## Tuning the volume per atom of CdSnO2 (P4/nmm) through the pressure

We searched for the pressure that gave CdSnO2 (P4/nmm) a volume per atom of 19.281 Å³, within 0.090 Å³. The calculations used PET-OMat-S in UPET. The answer had to come from runs at 0, 1.5, 3, 4.5 and 6 GPa. Those were the only settings allowed.

The search began at 0 GPa, which gave 20.803 Å³. Pressure lowers the volume per atom. The value so far was too high, so this fixed the side to search. We ran 3 GPa and obtained 19.554 Å³. The direction was right and the step too short. So we tried 6 GPa, further on. The value was 18.741 Å³. We drew a straight line through the last two results. It hit the target near 4.0 GPa. We ran the closest setting, 4.5 GPa, and got 19.124 Å³. No setting met the tolerance. The target of 19.281 Å³ lay between the results of two neighbouring settings, 3 GPa and 4.5 GPa. Of the two, 4.5 GPa came closer, with 19.124 Å³. Joining the two results by a straight line gave about 4.0 GPa for the target.